**Finding the biaxial strain in the (100) plane that gives Zr2HfN3 (I4/mmm) a chosen mean nearest-neighbour distance**

We want the mean nearest-neighbour distance of Zr2HfN3 (I4/mmm) to come to 2.259 Å, within 0.002 Å, and ask which biaxial strain in the (100) plane achieves this. The answer comes from PET-MAD-S 1.6 calculations in UPET. Only the settings -2, -1, 0, +1 and +2 % are open to calculation, and no values in between can be tried.

We begin at +2 % and obtain 2.282 Å. So far the value is too high. Physics gives a clear hint here: stretching a crystal usually moves its atoms apart. Following that hint, we move to +1 % and obtain 2.271 Å.

A linear estimate from the last two runs puts the target near -0.1 %. The nearest setting we can use is 0 %, and it gives 2.260 Å. The search is finished, since this value is close enough to 2.259 Å. It took three runs.